Biaxial strain in the (001) plane needed for a given density in W2MoSi5Ge (Fmm2)

Calculations with PET-OMAD-S, run in UPET, were used to find the biaxial strain in the (001) plane that brings the density of W2MoSi5Ge (Fmm2) to 9.075 g/cm³, allowing a deviation of 0.020 g/cm³. Calculations for this entry are available only at 0, +0.8, +1.6 and +2.4 %.

At 0 %, the starting point, the calculation yields 9.187 g/cm³.

Given that stretching a crystal usually lowers its density, a result that is too high calls for a move toward +1.6 %. The run there gives 8.958 g/cm³.

By a linear estimate from the last two runs, the target should lie near +0.78 %. Using the closest available setting, +0.8 %, gives 9.074 g/cm³.

With this the result falls inside the tolerance, so no further runs are needed.